A target Young's modulus among crystals of space group Cmcm

The question here is which of 11 crystals of space group Cmcm has a Young's modulus of 141 GPa, within 6 GPa. The Young's modulus is calculated for one candidate at a time with SevenNet-l3i5 in SevenNet 0.13.0. For each candidate, the volume per atom is already known from earlier calculations and is given in the following table.

| candidate | volume per atom (Å³) |
|---|---|
| Ru2Re | 14.3 |
| Co2Mo3Si3 | 13.1 |
| MgGe2O5 | 11.1 |
| Co4Pd | 12.1 |
| CaHf2O5 | 14.7 |
| CaIrS2O | 16.9 |
| Sb3N5 | 14.1 |
| ThCdSe3 | 26.4 |
| ZrSi | 17.8 |
| MgHf2O5 | 13.5 |
| YSc2In2N5 | 12.9 |

For crystals of space group Cmcm, earlier results indicate that a larger volume per atom usually comes with a lower Young's modulus. The search uses this as a guide.

A first calculation for Sb3N5 yields 177 GPa. Next comes CaIrS2O, chosen for its larger volume per atom of 16.9 Å³ because the last result was too high, and it yields 80 GPa. Drawing a straight line through the last two results places the target near a volume per atom of 15.1 Å³. The closest remaining candidate is CaHf2O5, with 14.7 Å³, which yields 145 GPa. The tolerance is satisfied, which identifies this crystal as the one the search was looking for.